# Tuning the lattice parameter a of SiC (wurtzite) by pressure

The target is a lattice parameter a of 3.0560 Å for SiC (wurtzite), with a tolerance of 0.0010 Å. The setting varied is pressure, and each point is calculated with PBEsol in GPAW 26.7.0. Runs are restricted to 0, 1.5, 3 and 6 GPa, with no intermediate settings possible.

Starting from 0 GPa gives 3.0813 Å. Because pressure usually shortens the lattice parameters, a value that is too high points to 1.5 GPa as the next setting. That run gives 3.0745 Å. By a linear estimate, the target lies at about 5.6 GPa. The next run uses 6 GPa, the nearest available, and gives 3.0554 Å. The tolerance is met, and the search concludes.